At which pressure does the mean nearest-neighbour distance of Y2O3 (P-3m1) reach 2.2692 Å, within 0.0020 Å? We answer this with SevenNet-0 calculations in SevenNet. The available runs cover 0, 2.5, 5 and 10 GPa and no other settings.

At 0 GPa, the first calculation yields 2.2891 Å.

The current result is too high, and pressure usually brings the atoms closer together. The next run therefore uses 2.5 GPa and yields 2.2782 Å.

The last two runs, joined by a straight line, point to roughly 4.6 GPa. At 5 GPa, the nearest available setting, the result is 2.2682 Å.

With the result inside the tolerance around the target of 2.2692 Å, the search finishes after three runs.